This search asks which biaxial strain in the (10-10) plane gives Ga5Sb4As (R3m) a mean nearest-neighbour distance of 2.580 Å, to within 0.001 Å. Each step is a PET-MAD-S 1.6 calculation in UPET 0.3.1. Only the settings -1, 0, +1 and +2 % are available for calculation.

At 0 %, the calculation returns 2.593 Å. The value so far is too high. Since stretching a crystal usually moves its atoms apart, the next run moves to -1 %, which gives 2.580 Å. The value falls inside the tolerance around the target, which ends the search after two runs.